The search covers 14 crystals that contain mercury and seeks an effective electron mass of 0.447 mₑ, within 0.020 mₑ. Each step is one GLLB-SC calculation in GPAW 26.7.0. All calculations use structures relaxed earlier with r2SCAN.

From earlier calculations, the candidates have the following minimum direct gaps:

```
candidate,minimum direct gap (eV)
Zn3HgTe4 (P3m1),0.830
Cd5HgS6 (Cm),1.835
Ga2HgSe4 (I-4),1.843
MgHgS2 (R3m),1.830
ZnCd2HgS4 (Pm),1.782
ZnHgS2 (R3m),1.235
HgPb5S6 (P-6m2),1.668
Cd5HgS6 (P3m1),1.650
MgCdHgSe3 (P3m1),1.001
HgTe (P3_221),1.341
HgS (P3_221),2.802
CdHg5S6 (P1),2.411
Zn3HgS4 (P3m1),1.884
Zn2CdHg3Se3S3 (P31m),0.811
```

In earlier results for crystals that contain mercury, minimum direct gaps and effective electron masses mostly rise together. A larger minimum direct gap thus suggests a larger effective electron mass.

The first candidate is HgS. Its effective electron mass comes out as 0.609 mₑ.

To lower the result, the next crystal has a smaller minimum direct gap: CdHg5S6, 2.411 eV, giving 0.457 mₑ.

The search is over: this is the crystal sought. Total: two runs.